This search covers 16 crystals that contain tantalum. The goal is a volume per atom of 14.0 Å³ within 0.2 Å³, and candidates are calculated one after another using HSE06 in the unnamed code.

We already have the mean atomic mass for all candidates, as listed here.

```
candidate            mean atomic mass (u)
TaW5Mo2 (I4/mmm)                    161.5
KBaTa2O6 (Fm-3m)                     63.4
Ta3NbB4 (Pm-3m)                      84.9
LaTaO4 (Cmc2_1)                      64.0
TaPt4 (I4/m)                        192.3
TaMoN2 (Pmm2)                        76.2
ScTaPb2O6 (P2_1/c)                   73.6
Ta2C (Pnnm)                         124.6
TaNbPd2 (Pmma)                      121.7
ZrTa2SiC4 (P3m1)                     66.2
Ta2Al3Ni (P6_3/mmc)                  83.6
ScTaPb2O6 (I4/m)                     73.6
TaAlN (P4/nmm)                       74.0
TaAg5 (C2/m)                        120.0
SrTaNiAs2 (I-4m2)                    95.4
Ba2HfTaO6 (Fm-3m)                    73.0
```

Among crystals that contain tantalum, a higher mean atomic mass has mostly gone with a larger volume per atom in earlier results, and this guides which candidate to try next. The first candidate is LaTaO4, and its volume per atom comes out at 13.7 Å³. To bring the value up toward the target, we try a higher mean atomic mass. ZrTa2SiC4, at 66.2 u, gives 13.6 Å³. ZrTa2SiC4 went the wrong way, contrary to the rule of thumb. Clearly the mean atomic mass does not decide everything here, and we carry on. Since the value is too low, the next choice is Ba2HfTaO6, whose mean atomic mass of 73.0 u is higher. It yields 14.1 Å³. This crystal falls within the tolerance of the target, so the search ends with it.